Which biaxial strain in the (110) plane gives TiSiC2 (P-4m2) a transverse speed of sound of 4.487 km/s, within 0.004 km/s? This is found by calculation, with PBEsol in Quantum ESPRESSO 7.5. No setting other than -3, -2, -1 and 0 % can be run.

The first run, at 0 %, gives 4.496 km/s.

-2 % comes next and gives 4.413 km/s. The opening run, made at the end of the range, came out too high, which left only one direction to search.

The results at -2 % and 0 % bracket the target. At -1 %, between them, the value is 4.487 km/s.

That meets the target of 4.487 km/s within the tolerance, so no further runs are needed.